For NaBr (rock salt), the pressure is varied until the density equals 3.536 g/cm³ within 0.010 g/cm³. All runs use PBEsol in GPAW. No settings other than 0, 0.5, 1, 1.5 and 2 GPa are available for runs.

The first run is made at 0 GPa. Result: 3.280 g/cm³. So far the result is too low. It is known that pressure raises the density. The next setting was therefore 0.5 GPa, which gave 3.353 g/cm³.

The direction was right, the step too short. The next run, at 1 GPa, gives 3.420 g/cm³. A linear estimate from the last two runs puts the target near 1.87 GPa. The closest setting available is 2 GPa, which gives 3.542 g/cm³. This result lies within the tolerance, so no further runs are needed. Total: four runs.

All runs described above are listed below in the order in which they were made.

\begin{tabular}{lr}
\hline
pressure (GPa) & density (g/cm³) \\
\hline
0 & 3.280 \\
0.5 & 3.353 \\
1 & 3.420 \\
2 & 3.542 \\
\hline
\end{tabular}